# A survey of crystals with the rock-salt structure for a target maximum zone-centre phonon frequency without LO shift

Calculations with GPAW, using PBEsol, are performed candidate by candidate in order to find which of 14 crystals with the rock-salt structure has a maximum zone-centre phonon frequency without LO shift of 335.38 cm⁻¹, within 9.00 cm⁻¹. Earlier calculations give the bulk modulus of each candidate, as listed in the table below.

```
candidate,bulk modulus (GPa)
ScSb,73.1
ZrP,147.8
SnBi,54.1
LaP,77.9
InP,85.7
LaSe,77.9
YSe,88.2
YAs,83.1
AgCl,57.9
ZrAs,130.2
LaO,140.9
YS,104.8
CdS,85.4
TiN,303.7
```

The choice is guided by earlier results for crystals with the rock-salt structure, in which the maximum zone-centre phonon frequency without LO shift is mostly higher where the bulk modulus is higher. The calculation for YSe, the first candidate, yields 213.86 cm⁻¹. This is too low, so a crystal with a higher bulk modulus is taken next: ZrP, whose bulk modulus is 147.8 GPa. It gives 334.01 cm⁻¹. This is the crystal that was sought, and the search ends after two runs.